Using MACE-MPA-0 in MACE, we look for the pressure at which YSc3InN5 (Imm2) has a mean nearest-neighbour distance of 2.218 Å, give or take 0.003 Å. We can only run the calculation at 0, 5, 10 and 15 GPa.

At 0 GPa, the first run gives 2.271 Å. The value so far is too high. Since pressure usually brings the atoms closer together, the next setting to try is 5 GPa, which gave 2.252 Å. Following a straight line through the last two runs, the target falls at about 13.9 GPa. So the next run is at 15 GPa, the nearest available setting, giving 2.220 Å. This meets the target of 2.218 Å within the tolerance, so no further runs are needed.